At which share of Sb replaced by Bi would the mean nearest-neighbour distance of Sb2Te3 (single layer) come to 2.9284 Å, within 0.0040 Å? We answered this with PBE runs in VASP 6.6.1. Runs were possible only at 0, 25, 50, 75 and 100 %.

At 100 %, the first result was 3.0028 Å. With the first run at one end of the range and its value too high, the remaining settings all lay on one side. We ran 75 % next and obtained 2.9913 Å. The change was in the right direction but too small, so we went on to 50 %, which gave 2.9657 Å. Following a straight line through the previous two runs to about 14 %, we ran at the nearest setting, 25 %, and obtained 2.9541 Å. Moving further in the same direction, we ran at 0 % and obtained 2.9284 Å. This met the target of 2.9284 Å within the tolerance after five runs in total.

All runs are collected in the following table in the order they were carried out.

```
share replaced (%)	mean nearest-neighbour distance (Å)
100	3.0028
75	2.9913
50	2.9657
25	2.9541
0	2.9284
```